Using HSE06 in VASP, the share of Te replaced by Se was adjusted from run to run to bring the electron affinity of BiSbTe3 (single layer) to 4.895 eV, within 0.004 eV. Before these calculations, all geometries had been optimised using PBE. The available settings are limited to 0, 50, 83.3 and 100 %.

At 50 %, the starting point, the result is 4.800 eV. The value is below the target. With only one point the direction is unclear, so 100 % is tried next, giving 4.907 eV.

As the target is bracketed by 50 % and 100 %, a calculation at the intermediate setting 83.3 % follows, giving 4.897 eV. This is within the tolerance of the target, so the search ends here. By interpolation, the value of exactly 4.895 eV corresponds to roughly 82.6 %.